The aim was a lattice parameter c of 49.400 Å for Ge5Te3Se2 (R-3m), to within 0.030 Å, by adjusting the pressure. The calculations used PBEsol in Quantum ESPRESSO. The available settings are limited to 0, 0.5, 1, 1.5 and 2 GPa, so the answer has to be taken from among these.

At 0 GPa, the calculation gives 49.806 Å. Because pressure usually shortens the lattice parameters, and the current value is too high, the appropriate next step is 0.5 GPa. The run there gives 49.673 Å. Drawing a straight line through the two most recent points puts the target near 1.53 GPa, so the next run is at 1.5 GPa, the closest setting available, and it yields 49.419 Å. With the result inside the tolerance, the search stops at this point.